A screen of crystals of 5 elements by mean nearest-neighbour distance

Here the question is which of 11 crystals of 5 elements gives a mean nearest-neighbour distance of 2.4714 Å. A deviation of 0.0300 Å is allowed. The mean nearest-neighbour distance is calculated candidate by candidate, using PBEsol in VASP 6.6.1.

The table lists the mean atomic mass of each candidate. These values are already known.

| candidate | mean atomic mass (u) |
|---|---|
| Ga3InSb2AsP (Cm) | 84.18 |
| MgSiGeSnN4 (Pm) | 37.47 |
| ZrSiGePbO8 (I-4) | 43.93 |
| Mg4Zn2CdHgS8 (Cm) | 49.84 |
| Li2SiSnCO7 (P2_1/m) | 23.72 |
| BaAlGaBr2O3 (P-62c) | 55.23 |
| AlGa2InBi2As2 (Pm) | 106.13 |
| Zn3CdTeSe2S (Cm) | 78.27 |
| YScSiGeO7 (P1) | 31.51 |
| Sc6Al3GaIn2N12 (P-1) | 34.09 |
| BaScNbSnO6 (R3m) | 48.99 |

The choice is guided by earlier results. In crystals of 5 elements, the mean atomic mass and the mean nearest-neighbour distance mostly rise together. A higher mean atomic mass points to a larger mean nearest-neighbour distance. The first candidate is YScSiGeO7. Its mean nearest-neighbour distance comes out at 1.7691 Å. The result is below the target. A crystal with a higher mean atomic mass is needed. Ga3InSb2AsP has a mean atomic mass of 84.18 u, and it gives 2.4840 Å. That is close enough to 2.4714 Å. So this crystal is the answer. It took two runs.